**Matching a wanted volume per atom for Ti3Ta5C4 (P3m1) by adjusting the biaxial strain in the (0001) plane**

Find the biaxial strain in the (0001) plane for which the volume per atom of Ti3Ta5C4 (P3m1) is 13.26 Å³, to within 0.03 Å³. The volume per atom comes from r2SCAN calculations in VASP 6.6.1. The available settings are -3, -2, -1 and 0 %. There are no runs at any other setting.

First run, at -3 %: 12.86 Å³.

The value so far is too low. Since stretching a crystal usually gives it more volume, the next setting to try is -1 %, on the side that this points to. It gives 13.25 Å³.

Inside the tolerance. The search finishes after two runs.